Screening crystals of space group R-3 for a target minimum direct gap

Here the question is which of 12 crystals of space group R-3 reaches a minimum direct gap of 0.847 eV, give or take 0.100 eV. The minimum direct gap is computed for one candidate at a time, with PBE in GPAW. All calculations start from structures previously relaxed with PBEsol. The following table lists the candidates together with their known mean atomic mass.

```json
[
  {"candidate": "Li6InAuS4", "mean atomic mass (u)": 40},
  {"candidate": "LiBiF6", "mean atomic mass (u)": 41},
  {"candidate": "Hf3GeO8", "mean atomic mass (u)": 61},
  {"candidate": "ZnSnBr6", "mean atomic mass (u)": 83},
  {"candidate": "K6InAuS4", "mean atomic mass (u)": 56},
  {"candidate": "SiSn3O8", "mean atomic mass (u)": 43},
  {"candidate": "Li2NbSbO6", "mean atomic mass (u)": 32},
  {"candidate": "Na3YCl6", "mean atomic mass (u)": 37},
  {"candidate": "GaBiO3", "mean atomic mass (u)": 65},
  {"candidate": "CaSnB2O6", "mean atomic mass (u)": 28},
  {"candidate": "Ga3InO6", "mean atomic mass (u)": 42},
  {"candidate": "Na6InAuS4", "mean atomic mass (u)": 48}
]
```

Earlier results for crystals of space group R-3 show that those with a higher mean atomic mass mostly have a smaller minimum direct gap, and we use this to guide the choice.

Starting with SiSn3O8, we obtain 1.441 eV.

The value is too high. Na6InAuS4, whose mean atomic mass is higher at 48 u, comes next and gives 1.071 eV.

From a straight line through the two most recent results, the target corresponds to a mean atomic mass of about 51 u. The closest remaining crystal is K6InAuS4 (56 u), with a result of 0.871 eV.

This matches the target of 0.847 eV within the tolerance, so this crystal is the one we were looking for, found after three runs.